### Target maximum zone-centre phonon frequency without LO shift across crystals that contain antimony

One at a time, 9 crystals that contain antimony are calculated with SevenNet-0 in SevenNet until one reaches a maximum zone-centre phonon frequency without LO shift of 512.78 cm⁻¹, within 20.00 cm⁻¹. From earlier calculations, the candidates have the following mean nearest-neighbour distances:

| candidate | mean nearest-neighbour distance (Å) |
|---|---|
| Ga2SbAs (P3m1) | 2.54 |
| Ba2TaSbO6 (P4/mmm) | 2.25 |
| Sr4IrSbO8 (C2/m) | 2.15 |
| CuSbSe2 (R-3m) | 2.74 |
| GaPt2Sb (Pmn2_1) | 2.62 |
| TaBi2SbO8 (Cm) | 2.04 |
| AlGaInSb3 (Cm) | 2.72 |
| SrSbBr (Fmmm) | 3.00 |
| LiMn6In3Sb3 (P-6m2) | 2.71 |

Within crystals that contain antimony, earlier results indicate that the maximum zone-centre phonon frequency without LO shift is mostly lower where the mean nearest-neighbour distance is larger. This guides which candidate comes next. The first candidate is Sr4IrSbO8, with a maximum zone-centre phonon frequency without LO shift of 577.76 cm⁻¹. A larger mean nearest-neighbour distance should lower the result, so Ba2TaSbO6 (2.25 Å) follows and gives 563.59 cm⁻¹. Drawing a straight line through the two latest points gives a mean nearest-neighbour distance near 2.61 Å, so GaPt2Sb (2.62 Å) is next. It gives 185.36 cm⁻¹. The value falls short of the target, which points to a smaller mean nearest-neighbour distance. Ga2SbAs, with 2.54 Å, gives 197.84 cm⁻¹. After four runs, the search stops without a result. The results and the search rule place the wanted mean nearest-neighbour distance between 2.25 Å and 2.54 Å. None of the untried candidates lies in this interval. The nearest value came from Ba2TaSbO6: 563.59 cm⁻¹.